I tried to determine the biaxial strain in the (100) plane at which Si7Ge8Sn (Cm) reaches a density of 3.87 g/cm³, allowing a deviation of 0.01 g/cm³. All runs were done with GFN1-xTB in tblite. My calculations are limited to the settings -2.4, -1.2, 0, +1.2 and +2.4 %.

My first run, at -2.4 %, gave 4.07 g/cm³. Because stretching a crystal usually lowers its density, and my value was too high, I tried -1.2 % next and obtained 4.00 g/cm³.

From a linear estimate based on the last two runs, the target should be at about +1.0 %. I ran the closest available setting, +1.2 %, and got 3.87 g/cm³. Because this result is within the tolerance of the target, I did not need any further runs.